### Crystals of four elements with a prescribed maximum zone-centre phonon frequency without LO shift

Which of the 14 crystals of four elements has a maximum zone-centre phonon frequency without LO shift of 705 cm⁻¹, within 20 cm⁻¹, is found by calculating candidates in turn with PET-MAD-S 1.6 in UPET. From earlier calculations, the volume per atom of every candidate is known. The values are:

| candidate | structure | volume per atom (Å³) |
|---|---|---|
| ZrVSiGe | Pmm2 | 16.318 |
| AlGaIn4As6 | P3m1 | 26.553 |
| MgAl2AgAu2 | P-3m1 | 16.873 |
| MgZn3Sb2S | P4/mmm | 23.786 |
| CsAgClF | P4/mmm | 29.732 |
| SrBIF4 | F-43m | 17.508 |
| CaZn2SbP | Pmmm | 22.689 |
| Y4Al4SiGe3 | Amm2 | 20.139 |
| Na2Li2AsBr | R3m | 25.449 |
| ScPb2PTe6 | Fm-3m | 32.341 |
| Na6WSnO8 | P2 | 12.080 |
| ScAl2Ga3N6 | P3m1 | 11.538 |
| Y2ScGaN4 | P2/m | 12.595 |
| Zn5PbTe5Se | P3m1 | 29.928 |

Within crystals of four elements, earlier results show that candidates with a larger volume per atom mostly have a lower maximum zone-centre phonon frequency without LO shift. The next candidate is chosen accordingly. For ScAl2Ga3N6, the first candidate, the calculated maximum zone-centre phonon frequency without LO shift is 826 cm⁻¹. Too high, so a larger volume per atom is chosen: ZrVSiGe, at 16.318 Å³. Result: 364 cm⁻¹. A line through the last two points meets the target at a volume per atom of about 12.790 Å³. Y2ScGaN4, with 12.595 Å³, lies closest and yields 624 cm⁻¹. Since the value is below the target, we move to a smaller volume per atom and take Na6WSnO8, whose volume per atom is 12.080 Å³. The result is 767 cm⁻¹. After four runs, the search stops here. The rule and the results so far place the volume per atom of the wanted crystal between 12.080 Å³ and 12.595 Å³. No untried candidate has a volume per atom in that range. The closest value came from Na6WSnO8, with 767 cm⁻¹.